# Setting the volume per atom of Nb3MoN4 (P-6m2) through the choice of biaxial strain in the (0001) plane

Find the biaxial strain in the (0001) plane for which the volume per atom of Nb3MoN4 (P-6m2) is 10.583 Å³, to within 0.010 Å³. The volume per atom comes from PBEsol calculations in SIESTA. The available settings are 0, +0.5, +1 and +1.5 %. There are no runs at any other setting.

First run, at 0 %: 10.365 Å³.

We know that stretching a crystal usually gives it more volume. With the current value too low, that points to +0.5 %, and the run there gives 10.439 Å³.

On a straight line through the last two results, the target sits at about +1.47 %. At +1.5 %, the nearest setting, we get 10.586 Å³.

That is close enough to 10.583 Å³, within the tolerance, so the search ends after three runs.